To find where the in-plane stress of CsPbBr2Cl (P4/mmm) comes to 0.39 GPa, within 0.08 GPa, we vary the biaxial strain in the (110) plane and calculate each setting with LDA in VASP 6.6.1. Each candidate setting must come from this list: -2, -1, +1 and +2 %.

The search opens at +2 % with a result of 0.72 GPa.

The value so far is too high. Since more stretching needs more tensile stress, the next run moves to +1 %, which gives 0.38 GPa. This result lies close enough to the target of 0.39 GPa, and the search ends after two runs.